## Finding the biaxial strain in the (111) plane at which BaTiO3 (cubic perovskite) reaches a target volume per atom

Here the task is to tune the biaxial strain in the (111) plane until the volume per atom of BaTiO3 (cubic perovskite) is 12.06 Å³, within 0.03 Å³. The runs are done with PBEsol in SIESTA. The available runs cover -3, -2, -1 and 0 %, and no other settings.

The calculation at -2 % comes out at 12.24 Å³. So far the value is too high. Since stretching a crystal usually gives it more volume, the next run uses -3 %, which gives 12.06 Å³. That is close enough to the target of 12.06 Å³, and we stop after two runs.